Band gap of CdAs2O6 (P-31m) as a function of biaxial strain in the (0001) plane

The question addressed is at which biaxial strain in the (0001) plane the band gap of CdAs2O6 (P-31m) comes to 2.231 eV, within 0.020 eV. It is answered with PBEsol calculations in VASP. Only the settings -1.5, -0.75, 0, +0.75 and +1.5 % are available for runs.

The first run, at 0 %, gives 2.129 eV. The value lies below the target. To establish the direction, a further run is made at -1.5 %, which gives 2.338 eV.

The last two runs, joined by a straight line, point to about -0.73 %. The nearest setting that can be used is -0.75 %, where 2.239 eV is found. This lies within the tolerance of the target, and the search is stopped here.